The task is to find, among 9 crystals that contain yttrium, one with a maximum zone-centre phonon frequency without LO shift of 719.4 cm⁻¹ within 20.0 cm⁻¹. Candidates are calculated one after another using PET-MAD-S 1.6 in UPET 0.3.1. Earlier calculations give the volume per atom of each candidate, as listed in the table below.

| candidate | volume per atom (Å³) |
|---|---|
| LaYMgOs (F-43m) | 23.494 |
| Y4AlN5 (R-3m) | 13.403 |
| BaYSe2F (P4/mmm) | 27.360 |
| Y4P2Te3 (P-43m) | 36.208 |
| YSc3AlN5 (R3m) | 11.303 |
| YGa2B3N6 (P3m1) | 9.496 |
| YZr (WC type) | 27.363 |
| YAlGa2N4 (I-4m2) | 10.730 |
| YScBN3 (P3m1) | 10.461 |

To guide the choice, we rely on earlier results for crystals that contain yttrium: where the volume per atom is larger, the maximum zone-centre phonon frequency without LO shift is mostly lower.

For Y4AlN5, the first candidate, the calculated maximum zone-centre phonon frequency without LO shift is 616.8 cm⁻¹. Too low. A smaller volume per atom should help, so YAlGa2N4 is next, with a volume per atom of 10.730 Å³. It gives 716.5 cm⁻¹. The result for YAlGa2N4, 716.5 cm⁻¹, is close enough to 719.4 cm⁻¹, and the search ends after two runs.